Calculations with PBE, run in the unnamed code, can tell us at which uniaxial strain along z the shortest interatomic distance of SrCl2 (fluorite) comes to 3.030 Å, within a tolerance of 0.003 Å. It helps to keep in mind that the calculations cover just -2, 0, +0.5, +2 and +3 %, and nothing beyond these settings.

The first run, at 0 %, gives 3.049 Å.

It is known that stretching a crystal usually moves its atoms apart. Because the result obtained so far is too high, the next run uses -2 %, and it yields 3.029 Å.

The value now falls within the accepted range around the target, so the search is complete after two runs.